It was to be determined at which uniaxial strain along z the pressure of SiC (wurtzite) comes to −3.8 GPa within 0.2 GPa. Calculations were performed with the unnamed code at the PBEsol level. Runs are available at +0.6, +1.2, +1.8, +2.4 and +3 % only.

The search was started at +3 %. The result was −6.0 GPa. A value that is too low has been obtained up to this point. Since stretching a crystal lowers the pressure in it, the setting +2.4 % is selected next, and the result is −4.9 GPa. A linear estimate from the two most recent runs gives about +1.80 %. Since +1.8 % is the nearest available setting, it was used. The result was −3.8 GPa. The target of −3.8 GPa is thus met within the tolerance, and the search is ended after three runs.